# Searching crystals that contain niobium for a wanted value of Young's modulus

The target was a Young's modulus of 374 GPa, with a tolerance of 10 GPa, and the candidates were 16 crystals that contain niobium. Each run used PET-OMAD-S in UPET 0.3.1 and covered a single candidate.

Each candidate's formation energy had been calculated earlier. The values were as follows.

| candidate | formation energy (eV/atom) |
|---|---|
| TaNb5N6 (Cm) | -1.3296 |
| Ti4NbN5 (C2/m) | -1.8100 |
| TaNbSb4 (P2/m) | -0.2607 |
| Zr2NbC2N (P-3m1) | -1.2420 |
| Nb2Ge3C5 (R3m) | 0.3927 |
| Nb5VAs2 (P-4m2) | -0.3692 |
| TiNbAl4 (Amm2) | -0.3493 |
| TiNbSi2Ge2 (F222) | -0.5625 |
| Nb3VC2N2 (R3m) | -0.8700 |
| Hf2NbC3 (I4/mmm) | -0.9099 |
| NbAl2Ru3 (P4/mmm) | -0.6017 |
| NbVC2 (Imma) | -0.5146 |
| Nb3Al (Pm-3n) | -0.1773 |
| TaNb5CN5 (P3m1) | -1.1041 |
| TiNbAl2Ru4 (P4/mmm) | -0.7229 |
| Nb3Pt4 (I4/mmm) | -0.6023 |

For crystals that contain niobium, earlier results indicated that a higher formation energy mostly went with a lower Young's modulus. We used this to choose among the candidates. For the first candidate, TaNb5N6, the calculation gave 434 GPa. The last value exceeded the target, so TaNb5CN5, with its higher formation energy of -1.1041 eV/atom, was calculated next, giving 343 GPa. Drawing a straight line through the last two results, we estimated that the target lay at a formation energy of about -1.1809 eV/atom. The closest remaining candidate was Zr2NbC2N (-1.2420 eV/atom), which gave 380 GPa. This crystal met the target within the tolerance, and the search ended after three runs.